# Searching selenium interstitials in crystals that contain selenium for a chosen defect formation energy

We have 8 selenium interstitials in crystals that contain selenium and want one with a defect formation energy of 1.740 eV, give or take 0.060 eV. Each candidate gets its own SevenNet-l3i5 calculation in SevenNet 0.13.0. The following table collects the maximum shift of a host atom of each candidate, as known from earlier calculations.

| candidate | crystal structure | defect | max. shift of a host atom (Å) |
|---|---|---|---|
| Zn3Hg2Se5 | Imm2 | Se interstitial, cell of 31 atoms | 1.3 |
| RuTeSe | Pmn2_1 | Se interstitial, cell of 25 atoms | 1.2 |
| Zn3Cd2SeS4 | R3m | Se interstitial, cell of 41 atoms | 1.2 |
| Ba3Se2S | P-6m2 | Se interstitial, cell of 37 atoms | 1.3 |
| Zr2Sn2SeS7 | Cm | Se interstitial, cell of 25 atoms | 1.7 |
| InAgSe2O8 | C2/m | Se interstitial, cell of 37 atoms | 1.3 |
| Bi2SeO2 | I4/mmm | Se interstitial, cell of 26 atoms | 1.1 |
| Zn5Se2S3 | R3m | Se interstitial, cell of 31 atoms | 1.3 |

Among selenium interstitials in crystals that contain selenium, a larger maximum shift of a host atom mostly goes with a lower defect formation energy, according to earlier results. The search uses this to pick its next candidate. For the Se interstitial in InAgSe2O8, the first candidate, the calculation returns 0.425 eV. The result falls short. The next candidate, the Se interstitial in RuTeSe, has a smaller maximum shift of a host atom of 1.2 Å and yields 1.716 eV. With that, the search finds its crystal and ends.